For KNaTa2O6 (Amm2), the aim is a minimum direct gap of 2.353 eV, within 0.009 eV. The question is what biaxial strain in the (001) plane gets there, and PBEsol calculations in ABINIT answer it. The calculations can only be run at a fixed set of settings: 0, +1.5, +3 and +4.5 %.

The first run, at +4.5 %, gives 2.232 eV. With the first run at a limit of the range and its value too low, the remaining candidates all lie on one side. Trying +3 % next gives 2.291 eV. A straight line through the last two runs reaches the target at about +1.4 %. The nearest available setting is +1.5 %, which gives 2.351 eV. Close enough: the search is complete.

Here are all of those runs side by side, in the order in which they were carried out.

```
strain (%)  minimum direct gap (eV)
4.5                           2.232
3                             2.291
1.5                           2.351
```